Which of 9 crystals of space group P-42m has a transverse speed of sound of 1.741 km/s, within 0.100 km/s? The transverse speed of sound is calculated with PBE in the unnamed plane-wave code for one candidate at a time. Listed below is the mean atomic mass of every candidate, which is known in advance.

<table>
<tr><th>candidate</th><th>mean atomic mass (u)</th></tr>
<tr><td>ScAlB2N4</td><td>18.7</td></tr>
<tr><td>ScAlGa2N4</td><td>33.4</td></tr>
<tr><td>Ga4SbAs2P</td><td>72.7</td></tr>
<tr><td>Y2ScAlN4</td><td>38.2</td></tr>
<tr><td>ScAlIn2N4</td><td>44.7</td></tr>
<tr><td>Al4SbAs2P</td><td>51.3</td></tr>
<tr><td>Sc2HgS4</td><td>59.8</td></tr>
<tr><td>In2HgS4</td><td>79.8</td></tr>
<tr><td>GeSnC6</td><td>32.9</td></tr>
</table>

The choice is guided by earlier results for crystals of space group P-42m: in these, a higher mean atomic mass mostly comes with a lower transverse speed of sound.

1. The first candidate is Al4SbAs2P, and its transverse speed of sound comes out as 3.288 km/s.
2. With the result above the target, In2HgS4 is chosen for its higher mean atomic mass of 79.8 u. It gives 1.832 km/s.

Since this is within the tolerance of the target value, this crystal is the one that was looked for, found after two runs.